Calculations with FLEUR MaX-R8.1 at the WC level were carried out candidate by candidate to find which of 9 crystals that contain silicon has a minimum direct gap of 2.58 eV within 0.10 eV. The crystal structures used in these calculations had previously been relaxed at the PBEsol level. The mean atomic mass of each candidate, which was already known, is listed in the following table.

| candidate | structure | mean atomic mass (u) |
|---|---|---|
| SiGe | I-4m2 | 50 |
| SiO2 | P3_121 | 20 |
| SiSn3C4 | P-43m | 54 |
| NbCoSi | half-Heusler | 60 |
| SiSnC2 | P-4m2 | 43 |
| SiC | wurtzite | 20 |
| HfSi2GeO8 | Cmm2 | 36 |
| SnSiO4 | I4_1/amd | 35 |
| SnSiO4 | I4_1md | 35 |

Since earlier results for crystals that contain silicon show that a higher mean atomic mass mostly goes with a smaller minimum direct gap, the candidates are chosen with this in mind.

1. The first candidate is SiO2, with a calculated minimum direct gap of 6.06 eV.
2. Being too high, this led us to a candidate with a higher mean atomic mass, namely SiGe (50 u), for which the calculation gives 0.47 eV.
3. A linear estimate from the last two results places the target near a mean atomic mass of 39 u. The closest remaining candidate is HfSi2GeO8, with 36 u. It gives 2.64 eV.

With this result, the search has found the crystal it was looking for, after three runs.